The share of Si replaced by Bi at which Ti3IrSi4 (Pm) attains a given distance to the site's neighbours

The question is at which share of Si replaced by Bi the distance to the site's neighbours of Ti3IrSi4 (Pm) reaches 2.7136 Å, within 0.0700 Å. Calculations with LDA in the unnamed code provide the answer. Calculations are available only at 0, 6.25, 12.5 and 25 %, so the search is confined to these settings.

The search begins at 12.5 %, where the value is 2.8767 Å. The result lies above the target. To find out which way to go, a further run at 25 % was performed, which gives 2.8840 Å. The last step went in the wrong direction, so the next calculation is made on the other side, at 0 %. It gives 2.5278 Å. Between 0 % and 12.5 % the value passes through the target, so 6.25 % is chosen next. It gives 2.8532 Å. The search thus closes without a match. The results at 0 % and 6.25 % lie on either side of the target of 2.7136 Å, with 6.25 % the nearer at 2.8532 Å, but neither is within the tolerance. Joining the two results by a straight line puts the target at approximately 3.6 %.

A summary of every run described above, listed in chronological order, is provided in the table below.

| share replaced (%) | mean distance to neighbours (Å) |
|---|---|
| 12.5 | 2.8767 |
| 25 | 2.8840 |
| 0 | 2.5278 |
| 6.25 | 2.8532 |